Here the goal is a shear modulus of 84.95 GPa, to within 4.00 GPa, and the candidates are 15 crystals that contain titanium. Using PET-OMat-S in UPET, we calculate them one at a time.

We can start from earlier results, which give the following values of volume per atom for the candidates.

| candidate | structure | volume per atom (Å³) |
|---|---|---|
| Ti2Al2CoNiRh2 | Cmmm | 13.6 |
| TiPdTe2S2 | P2/m | 23.1 |
| Zr3Hf2TiC2N4 | Amm2 | 11.9 |
| TiSi4C5 | R3m | 11.0 |
| Ti2V2Si3Ge | Pm | 14.4 |
| TiAl2Ag | I-4m2 | 16.5 |
| TiMoSi2 | P-6m2 | 15.0 |
| TiZnIn2N4 | P-6m2 | 13.6 |
| Li2ScTiRh4 | R-3m | 14.2 |
| TiSnO4 | P-42_1m | 11.7 |
| TiCuRu2 | P4/mmm | 13.7 |
| ZrTiWN3 | P3m1 | 10.6 |
| Ti3Nb2MoN6 | P4/mmm | 10.2 |
| La2ScTiO6 | Pm | 15.9 |
| TiAl2 | fluorite | 19.9 |

The choice is guided by a pattern seen earlier in crystals that contain titanium. Those whose volume per atom is larger mostly have a lower shear modulus.

The first candidate is TiSi4C5, with a shear modulus of 120.40 GPa.

The value lies above the target. A crystal with a larger volume per atom should help, so Ti2V2Si3Ge (14.4 Å³) is next, giving 79.10 GPa.

A linear estimate from the last two results points to a volume per atom near 13.9 Å³. Of those still untested, TiCuRu2 is closest at 13.7 Å³, and it comes out at 83.56 GPa.

This is the crystal we were looking for.